We want the biaxial strain in its plane at which the minimum direct gap of SnSe (single layer) reaches 1.15 eV, within 0.02 eV, and we find it with PBE calculations in CP2K 2026.2. The runs are limited to -2, -1, 0, +1 and +2 %, and nothing in between.

We begin with 0 %, which gives 0.97 eV. That lands below the target. To see which way to go, we run a second time at +2 % and get 1.14 eV. That falls inside the tolerance around the target, and we are done after two runs.